### Which of the crystals that contain magnesium has the band gap I was after

I wanted to find, among 12 crystals that contain magnesium, one with a band gap of 3.168 eV give or take 0.200 eV. Each candidate was calculated in turn with HSE06@PBE in GPAW 26.7.0. The crystal structures come from a prior PBE relaxation.

The table below gives the known mean atomic mass of each candidate.

| candidate | structure | mean atomic mass (u) |
|---|---|---|
| MgCd3Te4 | P3m1 | 109.0 |
| MgCdTeS | R3m | 74.1 |
| MgHfAl2O6 | R32 | 35.3 |
| Mg2Zn2Cd2S5O | Cm | 48.4 |
| Sr2Li2Mg2O5 | P-3m1 | 28.9 |
| Mg2Cd2HgTe5 | P3m1 | 111.2 |
| MgZnSi2O6 | Cm | 24.2 |
| MgTeO | R3 | 56.0 |
| MgZn2Sn3O6 | P3m1 | 50.6 |
| MgHgW2O8 | P2 | 60.0 |
| Mg3CdO4 | P-4m2 | 31.2 |
| Mg3CdS4 | P3m1 | 39.2 |

In earlier results for crystals that contain magnesium, the ones with a higher mean atomic mass mostly had a smaller band gap, which is what I used here. I began with Mg2Zn2Cd2S5O. Its band gap comes out at 2.216 eV. The value is too low, so Sr2Li2Mg2O5 is tried next for its lower mean atomic mass of 28.9 u. It gives 5.026 eV. Linearly, the last two results point to a mean atomic mass of about 41.8 u. The nearest remaining crystal is Mg3CdS4 with 39.2 u. It comes out at 3.178 eV. So this crystal is the answer, after three runs.